### Finding the share of Se replaced by As that gives MgZn4Te2Se3 (Cm) the wanted lattice parameter c

The aim is to locate the share of Se replaced by As for which MgZn4Te2Se3 (Cm) has a lattice parameter c of 10.1901 Å, accurate to 0.0007 Å, and UPET calculations at the PET-OMAD-S level serve this purpose. Because runs can be performed only at 0, 6.67, 11.11 and 16.67 %, the discussion that follows is confined to these settings.

Starting at 11.11 %, one obtains 10.1864 Å. Being too low, the value calls for a second run to find the direction, and at 6.67 % this yields 10.1905 Å. The result is therefore close enough to the target, and the search concluded after two runs.